### The Sommerfeld coefficient of crystals of space group R-3m that contain carbon: looking for a match

The task is to find, among 10 crystals of space group R-3m that contain carbon, a crystal with a Sommerfeld coefficient of 0.87 mJ/(K²·mol of atoms) give or take 0.03 mJ/(K²·mol of atoms). We work through the candidates one by one, using PBEsol+DMFT in w2dynamics 1.1.5 on the bands of Quantum ESPRESSO 7.5. The crystal structures had been relaxed beforehand with r2SCAN. The DMFT results are for the paramagnetic state at 600 K. From earlier calculations, we already know the quasiparticle mass enhancement of each candidate. The table below lists these values.

| candidate | mass enhancement |
|---|---|
| ZrNbC2 | 1.037 |
| Ti2AlC | 1.099 |
| V4C3O | 1.322 |
| Nb2AlC | 1.083 |
| NbVC2 | 1.169 |
| TaNbC2 | 1.036 |
| ScNbC2 | 1.014 |
| Zr2Mo2C3N | 1.145 |
| V2AlC | 1.250 |
| TiNbC2 | 1.058 |

Earlier results for crystals of space group R-3m that contain carbon show that those with a larger quasiparticle mass enhancement mostly have a larger Sommerfeld coefficient as well. We use this to guide the choice among the candidates.

The first candidate is Zr2Mo2C3N, and its Sommerfeld coefficient comes out at 0.94 mJ/(K²·mol of atoms).

Too high. The next candidate should have a smaller quasiparticle mass enhancement, so we pick Ti2AlC, with 1.099, and get 0.86 mJ/(K²·mol of atoms).

So this crystal is the one we were searching for, and we can stop here.